# A search among crystals of space group I-4 for a crystal with a given band gap

This protocol describes a search through 12 crystals of space group I-4 for a band gap of 1.202 eV, within 0.090 eV. The candidates are calculated one by one with FLEUR at the PBE level. We took the crystal structures from an earlier relaxation with PBEsol. The following table gives the known mean atomic mass of the candidates.

```
candidate   mean atomic mass (u)
GaInTe5                      118
Zr2HfGeO8                     47
Li2AlInSe4                    59
In2CdTe4                     122
Cu2ZnSnS4                     55
Al2HgTe4                     109
SrMgMoPbO6                    51
ZnAl2Se4                      62
Al2CdS4                       42
HgAl2Se4                      81
MgCdGe2P4                     51
ScZnCdCuS4                    52
```

To guide the choice, we rely on a trend seen in earlier results for crystals of space group I-4: where the mean atomic mass is higher, the band gap is mostly smaller.

Run 1: In2CdTe4, which gives 0.895 eV. Since we are below the target, we move to a lower mean atomic mass. GaInTe5, at 118 u, gives 0.816 eV. GaInTe5 does not follow the rule of thumb: its result lies further from the target. This shows that the mean atomic mass is not all that matters. The search continues. We are below the target and go to a lower mean atomic mass: the calculation for Al2HgTe4, with a mean atomic mass of 109 u, yields 1.181 eV. That meets the target of 1.202 eV, so the search stops with this crystal.